# Target Young's modulus in crystals of four elements

The question is which of 11 crystals of four elements reaches a Young's modulus of 74 GPa, with a tolerance of 6 GPa. Candidates are calculated individually with BLYP in SIESTA 5.4.2. Earlier calculations provide the mean nearest-neighbour distance of all candidates. They are collected in the table below.

```
candidate    structure  mean nearest-neighbour distance (Å)
LaGa2BiO6           R3                                2.097
CsRbGeF6         F-43m                                2.172
Sr3CaHg2Sn2      P-4m2                                3.507
AlB2PN2           P3m1                                1.682
SrCa3Hg2Sn2      P-4m2                                3.405
CsRbSiF6         F-43m                                2.067
Cs4HI2F           Cmmm                                3.234
Na2Li4HgPb      P4/mmm                                3.029
ScGa2BiO6           R3                                2.039
ScCu2IN2         I-4m2                                2.238
Cu6PdRhN2       P4/mmm                                2.132
```

The candidates are crystals of four elements. For such crystals of four elements, earlier results link a larger mean nearest-neighbour distance with a lower Young's modulus in most cases. The choice relies on this link. Cs4HI2F is calculated first and gives 11 GPa. Below target. Next is Na2Li4HgPb, chosen for its smaller mean nearest-neighbour distance (3.029 Å), with the result 26 GPa. Fitting a straight line to the last two points gives a target mean nearest-neighbour distance near 2.373 Å. ScCu2IN2, with 2.238 Å, is the nearest candidate left and gives 77 GPa. With this result the target of 74 GPa is met, and the search stops after three runs.